The pressure is sought at which CuPd (CsCl type) has a density of 11.4 g/cm³ within 0.1 g/cm³. Each run is an HSE06 calculation in the unnamed plane-wave code. The accessible settings are limited to 0, 4, 8, 12 and 16 GPa.

At 0 GPa, the first result is 10.4 g/cm³. The value so far is too low. Since pressure raises the density, the next setting is 8 GPa, which gives 10.9 g/cm³.

By a straight line through the last two results, the target lies at about 16.0 GPa. Run at the nearest setting, 16 GPa: 11.4 g/cm³. This meets the target within the tolerance, and no further runs are needed.